Selecting from crystals of space group P-62m that contain arsenic on the basis of lattice parameter a

Which of 14 crystals of space group P-62m that contain arsenic has a lattice parameter a of 6.8716 Å, within 0.0600 Å? The lattice parameter a is calculated with r2SCAN in VASP for one candidate at a time.

For every candidate the mean atomic mass is already known, as listed below.

```
candidate   mean atomic mass (u)
CaAs                        57.5
MnRhAs                      77.6
ZrRuAs                      89.1
Mg4AsCl5                    34.9
Mg4AsBr5                    57.2
Ta6As5P                    124.3
Hf3Cu4As2                  104.4
Ca3Ag3AsP2                  64.5
Al6Sb5As                    70.5
Pd2As                       95.9
CuRhAs                      80.5
CaCuAs                      59.5
MnFeAs                      61.9
Ca3Ag3As2P                  69.4
```

The choice is guided by earlier results for crystals of space group P-62m that contain arsenic: in these, a higher mean atomic mass mostly comes with a smaller lattice parameter a. Calculated first, MnRhAs gives 6.5062 Å. That is too low, so a crystal with a lower mean atomic mass comes next: MnFeAs, whose mean atomic mass is 61.9 u. It gives 6.3928 Å. For MnFeAs, the result moved away from the target, against the rule of thumb, so the mean atomic mass is evidently not all that counts. The search goes on. With the result below the target, Mg4AsCl5 is chosen for its lower mean atomic mass of 34.9 u. It gives 7.4650 Å. Taking a straight line through the last two results, a mean atomic mass of about 49.8 u should meet the target. This makes Mg4AsBr5, at 57.2 u, the next choice, and it gives 7.8117 Å. The result for Mg4AsBr5 went the wrong way, which shows that the mean atomic mass is not the only thing that counts. The search continues from here. Since the result is too high, the next candidate has a higher mean atomic mass. This is CaCuAs, at 59.5 u, and it gives 6.8367 Å. The crystal thus meets the target within the tolerance, and the search ended.